The aim is a minimum direct gap of 1.21 eV (tolerance 0.01 eV) for KMgSb (P4/nmm), to be reached by adjusting the biaxial strain in the (110) plane. All runs are carried out with VASP 6.6.1 at the LDA level. Calculations are available only at the settings -4.5, -3, -1.5 and 0 %.

A first calculation is made at 0 %, with the result 1.28 eV. At the outermost setting used in the first run, the value came out too high, which leaves only the settings on one side. Of these, −1.5 % is taken next and gives 1.25 eV. The last two runs, joined by a straight line, put the target at roughly −3.5 %. The run is made at −3 %, the nearest available setting, and gives 1.21 eV. With this result inside the tolerance, the search is complete after three runs.